The task is to find, among 13 crystals of three elements, a crystal with a density of 9.9 g/cm³, within 0.2 g/cm³. Candidates are calculated one at a time with AM05 in SIESTA. The table below gives the known mean atomic mass of each candidate.

| candidate | structure | mean atomic mass (u) |
|---|---|---|
| LiZnSb | half-Heusler | 64.7 |
| Al3InCu2 | Fmm2 | 53.8 |
| SrZnF4 | Cmc2_1 | 38.2 |
| Mg2Zn3O5 | Imm2 | 32.5 |
| MgBeO2 | P3m1 | 16.3 |
| Al2Cu3Ag3 | Pmm2 | 71.0 |
| TaAsO | P2_1/c | 90.6 |
| NaBeAs | half-Heusler | 35.6 |
| Mg2AsBr | P-6m2 | 50.9 |
| Ba2PtH6 | Cmce | 52.9 |
| Na2BrCl | Amm2 | 40.3 |
| K6SeC | P-6m2 | 40.7 |
| Si3GeO8 | P3 | 23.7 |

Earlier results for crystals of three elements show that a higher mean atomic mass mostly comes with a higher density. This trend guides the choice of candidates.

The calculation for K6SeC, chosen first, gives a density of 1.9 g/cm³. With the result too low, the search turns to a higher mean atomic mass. TaAsO, with 90.6 u, gives 9.9 g/cm³. This lies inside the tolerance, which identifies this crystal as the one sought.